**The formation energy across crystals of space group C222 and the search for a match**

Among 13 crystals of space group C222, we look for one with a formation energy of −1.9605 eV/atom, within 0.1000 eV/atom, calculating the formation energy with PBE in VASP for one candidate at a time.

The mean atomic mass of each candidate is already available, as the following table shows.

```
candidate     mean atomic mass (u)
Al8CuAg3                        50
Cd10TeSe8S                      96
In6P5N                          71
TiV2WGe8                        76
AuPdPb8                        196
Al4Ga2SbAs4P                    58
ZrHf2TiO8                       52
Zr2TiWSi8                       53
TaMo2Si6                        60
ZrGe3O8                         36
Hf8MnCo2Ni                     138
HfGe2SnO8                       48
ZrTi2NbO8                       34
```

Earlier work on crystals of space group C222 shows that their mean atomic mass and formation energy mostly rise together: a higher mean atomic mass tends to mean a higher formation energy. This informs our choice. The search starts with In6P5N, which gives −0.1239 eV/atom. Since the value is too high, the next candidate should have a lower mean atomic mass. We chose ZrGe3O8, with 36 u, and found −1.9666 eV/atom. That result lies within the tolerance, which makes this crystal the one sought. The search took two runs in total.